We look for the biaxial strain in the (111) plane that brings the volume per atom of SrTiO3 (cubic perovskite) to 11.44 Å³, to within 0.05 Å³, calculating with rigid-ion Morse in LAMMPS. The settings available for the runs were -4.5, -3, -1.5 and 0 %, and no others.

We start at 0 %, which gives 12.07 Å³. The value so far is too high. Since stretching a crystal usually gives it more volume, the next setting should lie on the side that corrects this, so we try -1.5 %, which gives 11.80 Å³. From the last two runs, a linear estimate gives about -3.5 %. We take the nearest available setting, -3 %, and obtain 11.54 Å³. That moved in the right direction, though not far enough. The next run is further on, at -4.5 %, with 11.28 Å³. The search ends without a match. The target of 11.44 Å³ falls between the results for the neighbouring settings -4.5 % and -3 %, but both miss it by more than the tolerance. Of the two, -3 % comes closest with 11.54 Å³, and a straight line between them meets the target at about -3.6 %.